The aim is to identify, among 14 crystals that contain germanium, one with a volume per atom of 18.9 Å³ within 0.5 Å³. The candidates are calculated one after the other with PBEsol in Quantum ESPRESSO. Values of the mean atomic mass, known beforehand for every candidate, are collected in the following table.

| candidate | structure | mean atomic mass (u) |
|---|---|---|
| HfTiGe2O6 | I4mm | 47 |
| LaPd2Ge2 | I4/mmm | 99 |
| Si5Ge2C3 | R3m | 32 |
| ZnGeSeC | I2_12_12_1 | 57 |
| FeGe2Te2Se | P3m1 | 89 |
| LiInGe | half-Heusler | 65 |
| ZnCo2Ge | Heusler | 64 |
| LiTlGeF6 | F-43m | 44 |
| Hf2GeSn | R3m | 137 |
| Pt4Si3Ge | Pm | 117 |
| CoNiSiGe | Pmc2_1 | 55 |
| Si2GeSn | P-4m2 | 62 |
| SiGe2Sn | Pmm2 | 73 |
| NiPd2PtSiGe3 | Pm | 89 |

Among crystals that contain germanium, earlier results indicate that the volume per atom is mostly larger where the mean atomic mass is higher. The candidates are selected with this in mind.

As the first candidate, CoNiSiGe is taken. Its volume per atom comes out as 12.2 Å³.

This result is too low, so a crystal with a higher mean atomic mass is taken next: LaPd2Ge2, with a mean atomic mass of 99 u. It gives 19.0 Å³.

The result lies within the tolerance of the target, so this is the crystal that was looked for, and the search is concluded after two runs.